The goal is a band gap of 3.00 eV for SiC (wurtzite), within 0.02 eV. We change the biaxial strain in the (0001) plane and calculate the band gap with G0W0@LDA, using ABINIT. We did not relax the structures with the same method. The relaxation was done before, with r2SCAN. Pick the setting from this list: -1.5, -0.75, 0, +0.75 and +1.5 %. Other values cannot be run.

At 0 %, the first run gives 3.19 eV. Too high. With only one run, the direction is unknown. So we try -1.5 % next and get 3.01 eV. The result is within the tolerance. The search is done.